## Finding the biaxial strain in the (001) plane that gives SrTiO3 (cubic perovskite) a chosen volume per atom

The question is what biaxial strain in the (001) plane brings the volume per atom of SrTiO3 (cubic perovskite) to 11.874 Å³, give or take 0.020 Å³. It is settled by r2SCAN calculations in GPAW. Calculations are limited to -0.75, 0, +0.75 and +1.5 %.

The first run, at 0 %, gives 12.004 Å³. The value so far is too high. Since stretching a crystal usually gives it more volume, the next setting is −0.75 %, on the side this points to. It gives 11.880 Å³. That meets the target of 11.874 Å³ within the tolerance, so no further runs are needed.